# Search over pressure for a target mean nearest-neighbour distance of ZrTiNb2Si4 (Pmm2)

Using VASP 6.6.1 with PBE, I looked for the pressure at which the mean nearest-neighbour distance of ZrTiNb2Si4 (Pmm2) came to 2.6143 Å, allowing a deviation of 0.0020 Å. The set of settings open to calculation was 0, 2.5, 5 and 10 GPa, and nothing else.

I started at 0 GPa, which gave 2.6337 Å. The result so far was too high, and pressure usually brings the atoms closer together. That pointed to 5 GPa as the next setting, which gave 2.6136 Å.

The result was within the tolerance, which ended the search after two runs. By interpolation between the runs, the value of exactly 2.6143 Å corresponded to roughly 4.83 GPa.